# Control of lattice parameter c in InCuAgSn (Pm) by pressure

We determine the pressure at which the lattice parameter c of InCuAgSn (Pm) reaches 6.89 Å to within 0.01 Å, using PBE calculations in the unnamed code. The search is restricted to the discrete settings 0, 0.5, 1 and 2 GPa.

A first run is performed at 0 GPa and gives 6.95 Å.
The result to date is too high. It is established that pressure usually shortens the lattice parameters, so the search continues with 1 GPa, for which a value of 6.89 Å is obtained.
Agreement with 6.89 Å is thus achieved within the tolerance, concluding the search after two runs.